The aim is to find, among 10 crystals of space group Cm, one with a density of 6.4 g/cm³ ± 0.3 g/cm³. Candidates are calculated one by one with r2SCAN in VASP 6.6.1. The mean atomic mass of each candidate is already known. It is listed below.

```
candidate,mean atomic mass (u)
Cu5AuSn4Bi2,117
LuAlGa2O6,44
Y3Al2In3N8,49
NiPt6IrSi8,103
TaNb3Bi2As2,128
CaZrO3,36
Ga3SbAsP,73
TaNbSbAs,118
Mg6SbAs3,49
Al2Se2S,49
```

For crystals of space group Cm, a higher mean atomic mass mostly goes with a higher density. The choice of candidate follows this. A first calculation on TaNb3Bi2As2 gives 10.6 g/cm³. The value is above the target, so we pick a lower mean atomic mass. NiPt6IrSi8 has 103 u and gives 11.7 g/cm³. Contrary to the rule of thumb, the result for NiPt6IrSi8 moved away from the target. The mean atomic mass is not the only factor here. We go on. To bring the value down, a crystal with a lower mean atomic mass is chosen. This is LuAlGa2O6 (44 u), which gives 6.4 g/cm³. This crystal matches the target. No further candidates are needed.